Target for this series: a volume per atom of 10.987 Å³ for Co4Si3Ge (R3), within 0.020 Å³, by adjusting the biaxial strain in the (10-10) plane. Calculations are done with MACE-MPA-0 in MACE. Only the settings -3.6, -2.4, -1.2 and 0 % were available for the calculations.

The series began at 0 %, with a result of 11.134 Å³.
It is known that stretching a crystal usually gives it more volume. As the present value is too high, the search moved to -1.2 %, which gave 10.977 Å³.
The result agrees with the target of 10.987 Å³ within the tolerance, so no further runs are needed. The search took two runs.